The aim is to locate the strain along [100] under uniaxial stress for which AlGa2N3 (Cm) has a minimum direct gap of 2.424 eV, accurate to 0.010 eV, and VASP calculations at the PBEsol level serve this purpose. In practice this question can only be addressed at -1.5, 0, +1.5 and +3 %, since these are the only settings at which runs are possible.

The search begins at −1.5 %, where the result is 2.555 eV.

A value that is too high at the very end of the range leaves only the settings on one side to be tried, and the search accordingly moved to +1.5 %, where the result was 2.427 eV.

The result is therefore close enough to the target, and the search concluded after two runs.